My target is a lattice parameter a of 5.86 Å for LaHfNO2 (Pmma), with a tolerance of 0.01 Å. I vary the pressure and calculate each setting with MACE-MPA-0+D3(BJ) in MACE 0.3.16. Runs are possible only at 0, 3, 6, 9 and 12 GPa, so the answer has to come from these settings.

At 0 GPa I get 5.89 Å.
The value so far was too high. Since pressure usually shortens the lattice parameters, I moved to 3 GPa, on the side this points to, and obtained 5.86 Å.
Since this is within the tolerance, no further runs were needed.